**Selection among crystals of space group R-3 by c-axis thermal expansion coefficient at 300 K**

This search looks for a crystal with a c-axis thermal expansion coefficient at 300 K of 4 ×10⁻⁶/K, within 1 ×10⁻⁶/K, among 8 crystals of space group R-3. Each candidate is calculated separately with PET-OMAD-S as implemented in UPET 0.3.1. The table below lists the shear modulus of each candidate, taken from earlier calculations.

| candidate | shear modulus (GPa) |
|---|---|
| AlInF6 | 36.1 |
| MgSiO3 | 124.7 |
| CaMgSi2O6 | 88.4 |
| LiNbO3 | 36.8 |
| ZnSiO3 | 69.9 |
| GaInF6 | 28.4 |
| AlGaF6 | 50.8 |
| CaMgGe2O6 | 65.6 |

The selection relies on a trend seen in earlier results for crystals of space group R-3: a higher shear modulus mostly accompanies a larger c-axis thermal expansion coefficient at 300 K. Starting with GaInF6, the calculated c-axis thermal expansion coefficient at 300 K is -3 ×10⁻⁶/K. Since the value falls short of the target, the search moves to a higher shear modulus and takes AlGaF6 (50.8 GPa). Its result is -2 ×10⁻⁶/K. With the value too low, the next choice is CaMgGe2O6, whose shear modulus of 65.6 GPa is higher. The calculation gives 5 ×10⁻⁶/K. This meets the target within the tolerance, and the crystal sought is thus identified.